**Worked exercise: setting the density of Lu2Bi2AsCl (P3m1) through the pressure**

For Lu2Bi2AsCl (P3m1), the question was which pressure would bring the density to 9.276 g/cm³, within 0.040 g/cm³. Runs with r2SCAN+D3(BJ) in the unnamed code were made to settle it. Calculations were limited to the settings 0, 1, 2, 3 and 4 GPa.

We began at 0 GPa and obtained 8.639 g/cm³. The result so far was too low. Since pressure raises the density, the next run used 2 GPa, which gave 9.098 g/cm³. The linear estimate from the last two runs was about 2.8 GPa. The closest setting available was 3 GPa, and it gave 9.285 g/cm³. This was within the tolerance of the target, and the search ended after three runs.

For reference, the runs were tabulated as follows, in the sequence in which they were performed.

```
pressure (GPa),density (g/cm³)
0,8.639
2,9.098
3,9.285
```